**Search among films with (110) faces for a target ionisation energy**

Which of 12 films with (110) faces has an ionisation energy of 6.29 eV, within 0.08 eV? The ionisation energy is calculated with LDA in VASP, one candidate at a time. Geometries come from a prior relaxation with PBE. Earlier calculations provide the band gap listed below for each candidate.

```
candidate,crystal structure,film,band gap (eV)
HfO2(110),I4_1/amd,7.1 Å,3.24
BN(110),zinc blende,5.1 Å,2.43
Ga2Ag2TeS3(110),–,"8 Å, Te at the surface",1.56
B7P5N2(110),–,"11 Å, N at the surface",0.32
SiC(110),zinc blende,"6.2 Å, H-capped",2.38
InAs(110),zinc blende,17.5 Å,0.23
SiGe(110),zinc blende,"4.0 Å, H-capped",2.06
Ca3BN3(110),P4/mmm,12.6 Å,0.66
GaAs(110),zinc blende,12.2 Å,0.71
AgGaS2(110),–,"8 Å, S at the surface",1.53
SiO2(110),C222_1,4.4 Å,5.27
Si3GeC2(110),C222_1,9.1 Å,0.47
```

The choice is guided by earlier results for films with (110) faces: a larger band gap usually comes with a higher ionisation energy.

First candidate: GaAs(110). Its ionisation energy comes out as 5.12 eV.

The value falls short of the target, so the next candidate has a larger band gap. SiGe(110), at 2.06 eV, gives 5.16 eV.

The result lies below the target, so HfO2(110) is tried next, as its band gap is larger (3.24 eV). It gives 6.29 eV.

This is within the tolerance, and the search stops at this crystal after three runs.